Among 11 crystals that contain silicon, I looked for a minimum optical phonon frequency of 98.33 cm⁻¹ to within 3.00 cm⁻¹, calculating one candidate at a time with PBEsol in the unnamed code. For each candidate, the volume per atom is known from earlier calculations. Here are the values.

| candidate | volume per atom (Å³) |
|---|---|
| Zn2SiGeP4 (I-4) | 19.19 |
| HfSiO4 (P2) | 15.45 |
| ZrHfSiC (P4/mmm) | 15.65 |
| ZrHfTi2Si8 (Amm2) | 15.01 |
| CaZnSi2O6 (C2/c) | 11.08 |
| W2SiB (P-6m2) | 12.86 |
| Ti4Si3Ge (P2/m) | 14.55 |
| Th3Si2 (P4/mbm) | 24.71 |
| TaWSi4 (Cmmm) | 13.85 |
| Ru2SiGe (P2_1) | 13.49 |
| HfPtSi2 (Pmn2_1) | 15.23 |

For crystals that contain silicon, earlier results show a clear tendency: a larger volume per atom mostly comes with a lower minimum optical phonon frequency. I let this guide the choice.

The first candidate is W2SiB, and its minimum optical phonon frequency comes out as 149.27 cm⁻¹.

The result is above the target, so I picked Zn2SiGeP4, whose volume per atom is larger at 19.19 Å³. It gives 96.83 cm⁻¹.

This crystal fits the target of 98.33 cm⁻¹, and I stopped there after two runs.